Using PBE in GPAW, we look for the strain along [100] under uniaxial stress at which MnSn2 (I4/mcm) reaches a transverse strain of 0.16 %, allowing 0.01 % either way. Runs can only be done at the following settings: -1, -0.5, +0.5 and +1 %.

Our first run is at -0.5 %, with a result of 0.08 %. Running -1 % next gives 0.16 %. The choice of side comes from the fact that a crystal that is stretched in one direction usually shrinks across it, and the value before it was too low. This falls inside the tolerance, so the search is finished.